### A target longitudinal speed of sound among crystals that contain copper

Which of 14 crystals that contain copper has a longitudinal speed of sound of 5.508 km/s, within 0.100 km/s? The longitudinal speed of sound is calculated with PBEsol in Quantum ESPRESSO for one candidate at a time. For each candidate, the volume per atom is known from earlier calculations and is given below.

```
candidate     structure  volume per atom (Å³)
Cu6AuPd           Fm-3m                12.452
GaCuS2            I-42d                18.232
NiCu2              Immm                10.888
Y2ZnCu          Heusler                20.870
GaCuO2         P6_3/mmc                10.918
Al2CuAu            P2/m                14.857
MgCu2       cubic Laves                13.833
HfInCu2         Heusler                15.658
CaCuO2           P4/mmm                11.483
Hf3CuN4           Pm-3m                10.999
CaCu2SnSe4        I-42m                25.246
Cu3Ir        Cu3Au type                12.049
Li2CuPb           F-43m                16.025
CuAuSn           I4/mmm                17.706
```

Within crystals that contain copper, earlier results link a larger volume per atom to a smaller value of longitudinal speed of sound in most cases. The candidates are chosen accordingly.

First, Li2CuPb is calculated, giving a longitudinal speed of sound of 3.468 km/s. To raise the value, the next candidate is NiCu2, with a smaller volume per atom of 10.888 Å³. Its result is 5.573 km/s. This is the crystal that was looked for, and the search ends.